I want the pressure at which LaAu (Cmcm) has a lattice parameter b of 11.295 Å, to within 0.008 Å. To find it, I run PBEsol calculations in VASP. The settings available to me are 0, 0.5, 1 and 2 GPa, and nothing in between.

I start at 0 GPa, which gives 11.355 Å.
So far the value is too high. From physics, pressure usually shortens the lattice parameters. I therefore continue with 0.5 GPa, and the result is 11.334 Å.
A linear estimate from the last two runs puts the target at about 1.43 GPa. I use the nearest setting, 1 GPa, and obtain 11.313 Å.
The last step went the right way but not far enough, so I go on to 2 GPa. It gives 11.274 Å.
The results for 1 GPa and 2 GPa lie on either side of the target of 11.295 Å, and there is no setting between them. Neither is within the tolerance. The closer one is 1 GPa, with 11.313 Å. By linear interpolation the target corresponds to about 1.46 GPa.